Target: a longitudinal speed of sound of 3.093 km/s, within 0.200 km/s, among 10 crystals of space group P-3m1. Candidates are calculated one at a time with PET-OMat-S in UPET.

Candidates and their known mean atomic mass:

| candidate | mean atomic mass (u) |
|---|---|
| NiPd5 | 98.5 |
| TiNbCrN3 | 39.1 |
| InAuSn2 | 137.3 |
| CuPtSn2 | 124.0 |
| Sr3SeS2 | 67.7 |
| Mg2SnS3 | 43.9 |
| TiVCrN3 | 32.1 |
| ZrTaN2 | 75.0 |
| TiTaCrN3 | 53.8 |
| Hf2NbCN2 | 81.7 |

The choice relies on earlier results for crystals of space group P-3m1: where the mean atomic mass is higher, the longitudinal speed of sound is mostly lower.

The search begins with TiVCrN3, which gives 8.484 km/s. Too high. Next is CuPtSn2, with the higher mean atomic mass of 124.0 u, giving 3.549 km/s. From a straight line through the last two points, the target corresponds to a mean atomic mass of about 132.5 u. InAuSn2, at 137.3 u, comes nearest among those left and yields 2.194 km/s. No remaining candidate has a mean atomic mass between 124.0 u and 137.3 u, the range implied by the results so far and by the search rule. The search therefore ends without a match. Closest value: 3.549 km/s, for CuPtSn2.